### Finding the pressure at which CuAgSn (I4mm) reaches a wanted Fermi velocity

Using GPAW with r2SCAN, we search for the pressure at which the Fermi velocity of CuAgSn (I4mm) equals 11.066 ×10⁵ m/s, allowing 0.050 ×10⁵ m/s. Runs can be performed at 0, 4, 8 and 16 GPa, but not at any intermediate setting.

The first calculation, at 0 GPa, yields 10.705 ×10⁵ m/s. A value that is too low at an end setting leaves only one direction open. Moving that way, we try 4 GPa next and find 10.882 ×10⁵ m/s. A straight line through the last two runs reaches the target at about 8.2 GPa. The nearest available setting, 8 GPa, gives 10.971 ×10⁵ m/s. A linear estimate from the last two results points to about 12.3 GPa, so we run at 16 GPa and obtain 11.211 ×10⁵ m/s. The search ends without a match. Results for 8 GPa and 16 GPa, two adjacent settings, enclose 11.066 ×10⁵ m/s but both miss the tolerance. We report 8 GPa, at 10.971 ×10⁵ m/s, as the closest, and estimate from a straight line that the target would be reached at about 11.2 GPa.

Here is the full list of runs, in the same order as they were made.

| pressure (GPa) | mean Fermi velocity (×10⁵ m/s) |
|---|---|
| 0 | 10.705 |
| 4 | 10.882 |
| 8 | 10.971 |
| 16 | 11.211 |